For ZrB2 (P6/mmm), the share of Zr replaced by Nb giving a lattice parameter a of 3.1036 Å within 0.0030 Å is sought through PBE calculations in Quantum ESPRESSO. We considered exclusively the values 0, 33.3, 66.7 and 100 %.

Starting from 0 %, the result is 3.1709 Å. An initial calculation at the limit of the range gave a value above the target. Only settings in one direction are therefore left, and 33.3 % follows with 3.1455 Å.

A straight line through the last two runs reaches the target near 88 %. The nearest available setting, 100 %, gives 3.1055 Å. Since this matches the target of 3.1036 Å within the tolerance, no further runs are needed.